The question here is at which strain along [100] under uniaxial stress the transverse strain of MgZnO2 (Pmc2_1) reaches 0.340 %, within 0.070 %. We answer it with PBEsol calculations in the unnamed plane-wave code. The set of settings that can be run is fixed to -2, -1, +1 and +2 %.

To begin, we calculate at +2 %. The result is -0.765 %. Running +1 % next gives -0.374 %. This setting was chosen because the value was too low and a crystal that is stretched in one direction usually shrinks across it. From the last two runs, a linear estimate lands at about -0.8 %. The closest setting we have is -1 %. There the value is 0.367 %. That is close enough to 0.340 %, and the search ends after three runs.